Target mean nearest-neighbour distance of WC (WC type): scan over strain along [0001] under uniaxial stress

The mean nearest-neighbour distance of WC (WC type) was to be brought to 2.214 Å, within 0.002 Å, by choice of the strain along [0001] under uniaxial stress. The runs used PBE in CP2K 2026.2. No runs were possible between or beyond the listed settings, which were -2.4, -1.2, 0, +1.2 and +2.4 %.

The first run, at 0 %, gave 2.200 Å.

So far the value had been too low. It is known that stretching a crystal usually moves its atoms apart. On that basis +1.2 % was chosen next, and it gave 2.209 Å.

The last two runs, joined by a straight line, met the target near +1.9 %. The next run used +2.4 %, as near as was available, and gave 2.217 Å.

Between the neighbouring settings +1.2 % and +2.4 % the result passed through 2.214 Å, but no available setting came within the tolerance. The closest result, 2.217 Å, came from +2.4 %. A linear estimate put the crossing at about +1.9 %.